Adjustment of biaxial strain in the plane normal to [001] for a prescribed pressure of CaO (NiAs type)

Calculations with PBEsol in the unnamed code were used to determine the biaxial strain in the plane normal to [001] at which the pressure of CaO (NiAs type) reaches 9.27 GPa, within 0.50 GPa. No settings other than -4.07, -0.77, -0.55 and +0.85 % were considered in the calculations.

The first run, at +0.85 %, gives −1.59 GPa. The next run used −0.55 %, which gave 1.08 GPa. This setting was chosen on the side indicated by physics, since stretching a crystal lowers the pressure in it and the preceding value was too low.

By a linear estimate from the last two runs, the target lies at about −4.84 %. The run is made at the nearest available setting, −4.07 %, and gives 8.94 GPa. The target of 9.27 GPa is met at −4.07 %, with 8.94 GPa, after three runs.

The following table lists every run described above, in the order of execution.

\begin{tabular}{lr}
\hline
strain (\%) & pressure (GPa) \\
\hline
0.85 & -1.59 \\
-0.55 & 1.08 \\
-4.07 & 8.94 \\
\hline
\end{tabular}